The aim is to find the strain along [010] under uniaxial stress at which Hf2TiVO8 (P2) has a transverse strain of −1.000 %, to within 0.100 %. Each trial setting is calculated with PBEsol using VASP 6.6.1. Runs are available at -2.4, -1.2, +1.2 and +2.4 % and at no other settings.

A first calculation at +1.2 % returns −0.514 %. The value obtained so far is too high. Since a crystal that is stretched in one direction usually shrinks across it, the next run uses +2.4 %, which gives −1.020 %. With this result inside the tolerance, we stop after two runs. An interpolation between the runs suggests that the value would be exactly −1.000 % at about +2.35 %.